# Setting the minimum direct gap of Na4Br3Cl (Pm-3m) through adjustment of the biaxial strain in the (001) plane

For Na4Br3Cl (Pm-3m), the biaxial strain in the (001) plane is sought at which the minimum direct gap equals 5.13 eV within 0.01 eV. The search uses r2SCAN as implemented in GPAW. It should be borne in mind that the workflow permits runs at -1, 0, +1 and +2 % alone.

The first run, at 0 %, gives 5.19 eV. The value is too high. With only one point there is no indication of direction, so a second run follows at −1 %, giving 5.24 eV. A straight line through the last two runs reaches the target at about +1.2 %. The nearest available setting is +1 %, which gives 5.13 eV. This falls within tolerance, so the search is complete after three runs.

A summary of the runs, in the order in which they were undertaken, is given in the following table.

```json
[
  {"strain (%)": 0, "minimum direct gap (eV)": 5.19},
  {"strain (%)": -1, "minimum direct gap (eV)": 5.24},
  {"strain (%)": 1, "minimum direct gap (eV)": 5.13}
]
```